Searching crystals of four elements for a target formation energy

Among 12 crystals of four elements, we look for one with a formation energy of -3.232 eV/atom, within 0.100 eV/atom. Each candidate is calculated in turn with r2SCAN in VASP 6.6.1. Each candidate's mean atomic mass is already available, as listed here.

```
candidate	structure	mean atomic mass (u)
AlIn3Sb2P2	R3m	85
Mg5CdSe4S2	Cm	51
Ga2CuAgSe4	Aem2	78
Ni2Pt2Si3Ge	Pm	83
Ba3ZrTi2Se9	P4mm	87
Sr2HfFeO6	Fm-3m	51
Zr2NbVO8	Cmm2	38
ZnCd2HgTe4	Pm	125
InAg2AuPd	R3m	127
AlGaInAs3	Cm	73
LaScAl2O6	Fm-3m	33
Y3InP3N	P4/mmm	61
```

For crystals of four elements, previous calculations show a trend: the mean atomic mass and the formation energy mostly rise together. A higher mean atomic mass therefore suggests a higher formation energy.

1. We begin with Ni2Pt2Si3Ge. Its formation energy comes out as -0.532 eV/atom.
2. Since the value exceeds the target, Zr2NbVO8 follows, with a lower mean atomic mass of 38 u. It yields -3.261 eV/atom.

This result lies within the tolerance, which identifies the crystal being searched for.